# Searching crystals of space group P3_121 for a wanted band gap

Among 13 crystals of space group P3_121, we looked for one with a band gap of 5.9 eV, within 0.3 eV. The band gap was calculated with PBE in VASP 6.6.1, candidate by candidate. Each candidate had a volume per atom from previous calculations. These values are listed below.

| candidate | volume per atom (Å³) |
|---|---|
| HgTe | 33.7 |
| BaZnO2 | 17.6 |
| BeF2 | 11.9 |
| CdTe | 32.3 |
| BeCl2 | 21.8 |
| AlPO4 | 13.8 |
| BeBr2 | 26.8 |
| BPO4 | 10.0 |
| BAsO4 | 10.9 |
| NiPO4 | 13.8 |
| GaBiO4 | 16.9 |
| BeH2 | 7.8 |
| GaSbO4 | 16.5 |

Earlier results for crystals of space group P3_121 showed a pattern. Those with a larger volume per atom mostly had a smaller band gap. This guided the choice. The first candidate was BAsO4. Its band gap came out as 3.9 eV. The result was below the target. We chose BeH2, whose volume per atom was smaller at 7.8 Å³. It gave 5.8 eV. With 5.8 eV, BeH2 was close enough to 5.9 eV. The search used two runs.